Using PBEsol in VASP, I searched for the biaxial strain in the (100) plane at which the calculated in-plane stress of Sn3TeSe2 (I4/mmm) equals 0.7 GPa to within 0.2 GPa. Calculations can be carried out only at the following settings: -2, -1, +1 and +2 %.

I began at −2 % and obtained −2.0 GPa.
It is known that more stretching needs more tensile stress. As my value so far was too low, I moved to +1 %, where the calculation gave 0.8 GPa.
This lies within the tolerance around the target of 0.7 GPa, so I ended the search after two runs.